Calculations with r2SCAN in VASP 6.6.1 were used to find at which pressure the volume per atom of GaIn6SbAs6 (R3m) came to 27.83 Å³, within 0.04 Å³. No runs were possible at settings other than 0, 0.5, 1 and 1.5 GPa.

The search began at 1 GPa, which gave 28.08 Å³.
At this point the result was too high. It is known that pressure lowers the volume per atom, so the search moved to 1.5 GPa. This gave 27.86 Å³.
That value was close enough to 27.83 Å³, and the search stopped there, having taken two runs.